We search 13 crystals that contain chromium for a formation energy of -1.84 eV/atom. The tolerance is 0.10 eV/atom. Candidates are calculated one after the other with r2SCAN in the unnamed code.

The table lists the mean nearest-neighbour distance of each candidate, taken from earlier calculations.

\begin{tabular}{lrr}
\hline
candidate & structure & mean nearest-neighbour distance (Å) \\
\hline
ZrCr2 & P6\_3/mmc & 2.627 \\
Ti3Cr2N5 & C2/m & 2.076 \\
CsLiCrO4 & F-43m & 1.921 \\
Cr5W2 & C2/m & 2.501 \\
TaCrN & P4/nmm & 2.102 \\
TaCrO4 & I4\_1md & 1.950 \\
CrW2O9 & Cmmm & 1.846 \\
TiCrO3 & R3c & 1.968 \\
CrW3C2N2 & Fmm2 & 2.139 \\
VCrAs2 & Pmc2\_1 & 2.396 \\
CrP & NiAs type & 2.314 \\
Na3CrBr6 & P-31c & 2.652 \\
TaCrC2 & P4/mmm & 2.165 \\
\hline
\end{tabular}

Among crystals that contain chromium, those with a larger mean nearest-neighbour distance mostly have a higher formation energy, according to earlier results. The search uses this trend. The first candidate is CrW3C2N2. Its formation energy comes out at -0.28 eV/atom. Since the value is too high, we try CrW2O9. Its mean nearest-neighbour distance of 1.846 Å is smaller. The result is -1.90 eV/atom. It meets the target within the tolerance. The search ends after two runs.